At which thickness of a film with (11-20) faces does B2PN (P3m1) have an electron affinity of 4.378 eV? A deviation of up to 0.070 eV is accepted. The search uses PBE calculations run in GPAW 26.7.0. Structures were not relaxed in this step. They had been relaxed beforehand with PBEsol. No runs can be made at settings other than 4.3, 5.8, 7.2 and 8.6 Å.

At 4.3 Å, the first run gives 5.231 eV.

Run 1 used the outermost setting. The value was above the target. Settings past this end do not exist. The search therefore continues inward with 5.8 Å. This run gives 4.411 eV.

This value is within the tolerance around the target of 4.378 eV. The search is complete after two runs.